Using r2SCAN+rVV10 in the unnamed plane-wave code, we calculate the effective electron mass of 12 crystals that contain chlorine one by one until one reaches 0.41 mₑ within 0.08 mₑ.

Earlier calculations give the band gap of each candidate, as the table lists.

```
candidate    structure  band gap (eV)
TiGaCl6             R3            0.5
LiBiBr2Cl2        Cmmm            3.0
BaCaNCl            R3m            1.9
K2PdCl4         P4/mmm            1.6
Ba5Br8Cl2         P4/n            4.8
C4S3Cl4            P-1            1.9
K2BrCl          P4/mmm            5.3
K2PtCl4         P4/mmm            2.1
Th2BrN2Cl       P2_1/m            2.8
Rb3Cr2Cl9     P6_3/mmc            2.4
Cs2TiBr3Cl3        R3m            1.9
Sr2SiN2Cl2        C2/m            3.1
```

The choice follows a trend in earlier results for crystals that contain chlorine: a larger band gap usually comes with a smaller effective electron mass.

Our first calculation, on Cs2TiBr3Cl3, returns 2.47 mₑ. The result exceeds the target. We therefore pick K2BrCl, whose band gap is larger at 5.3 eV, and obtain 0.41 mₑ. With this result the search finds its crystal and stops after two runs.